**Biaxial strain in the (001) plane needed for a given minimum direct gap in ZnTe (zinc blende)**

We search for the biaxial strain in the (001) plane that brings the minimum direct gap of ZnTe (zinc blende) to 1.16 eV. The tolerance is 0.01 eV. All runs use PBEsol in VASP. Calculations can be done for 0, +0.75, +1.5 and +2.25 % and for no other setting.

At 0 %, the first run yields 1.24 eV.
The first run at an extreme setting gave a value that was too high. This leaves settings on one side only. We therefore try +1.5 %. The result is 1.10 eV.
Drawing a straight line through the last two results gives about +0.86 %. The nearest setting we can use is +0.75 %. There the value is 1.16 eV.
This falls within the tolerance of the target value, 1.16 eV. The search ends after three runs.